### Finding a crystal with a chosen minimum direct gap among crystals that contain zirconium

Which of these 8 crystals that contain zirconium has a minimum direct gap of 1.256 eV, within 0.060 eV? We find out by running SCAN in VASP 6.6.1 on one candidate at a time. Before these calculations, we relax the crystal structures with a different method, PBE+D3(BJ). Here is the mean atomic mass for all the candidates, known before we begin:

| candidate | structure | mean atomic mass (u) |
|---|---|---|
| ZrS2 | CdI2 type | 52 |
| ZrSeS | P-3m1 | 67 |
| ZrHf2S6 | C2/m | 71 |
| Zr2BrN2Cl | R3m | 54 |
| ZrNCl | R-3m | 47 |
| ZrSe2 | CdI2 type | 83 |
| ZrI4 | P2/c | 120 |
| ZrPtSe4 | P2/m | 100 |

Among crystals that contain zirconium, a higher mean atomic mass mostly goes with a smaller minimum direct gap, judging by earlier results. That guides our choice here.

First up is ZrNCl. It comes out at 2.463 eV. That is too high, so we pick a crystal with a higher mean atomic mass: ZrSe2, at 83 u, which gives 1.216 eV. That matches what we want, so this crystal is our answer.